# A crystal with a set volume per atom among crystals that contain tin

15 crystals that contain tin are candidates. Target volume per atom: 14.649 Å³, within 0.500 Å³. Each is calculated in turn with MACE-MPA-0+D3(BJ) in MACE.

Mean atomic mass, already known, for each candidate:

\begin{tabular}{lrr}
\hline
candidate & structure & mean atomic mass (u) \\
\hline
SrCaTiSnO6 & Pmmm & 39.0 \\
Rb2SnBr6 & Fm-3m & 85.5 \\
SnO2 & P6\_222 & 50.2 \\
ZrSnS4 & Imma & 56.4 \\
La2SnPbO6 & R-3 & 70.0 \\
ZrSi2SnO8 & P3m1 & 32.8 \\
Ba3Ti2SnO9 & Cmmm & 51.4 \\
BaSrZrSnO6 & P4mm & 53.1 \\
CaSn3Pb2O9 & P4mm & 63.6 \\
Ba3SnO5 & I4/mcm & 67.9 \\
Li4Sn2SO5 & Cm & 31.4 \\
SiSn3C4 & P-43m & 54.0 \\
SiSn3O8 & Cmmm & 42.7 \\
Zn4SiGeSn2O12 & R3 & 39.6 \\
MgSnO2 & Amm2 & 43.8 \\
\hline
\end{tabular}

Earlier results for crystals that contain tin show that those with a higher mean atomic mass mostly have a larger volume per atom. This guides the choice.

1. First candidate: Ba3Ti2SnO9, volume per atom 13.311 Å³.
2. The result is too low, so SiSn3C4 follows, its mean atomic mass higher at 54.0 u. Result 14.497 Å³.

It is within tolerance, so this is the crystal sought.